**Finding the biaxial strain in the (010) plane that gives In2Au3Sn3 (Pm) a chosen density**

The question for In2Au3Sn3 (Pm) is at which biaxial strain in the (010) plane its density reaches 9.864 g/cm³, within 0.005 g/cm³. We answer it with PBE calculations in VASP 6.6.1. It is worth keeping in mind that the runs are limited to a fixed set of settings, namely -3.6, -2.4, -1.2 and 0 %.

At 0 %, the starting point, the result is 9.774 g/cm³.
Our current result is too low. We know from physics that stretching a crystal usually lowers its density. This points to −1.2 % as the next setting, and the calculation gives 9.802 g/cm³.
From a straight line through the two latest points, the target should lie near −3.9 %. The closest setting available, −3.6 %, yields 9.866 g/cm³.
With this value inside the tolerance, the search is complete after three runs.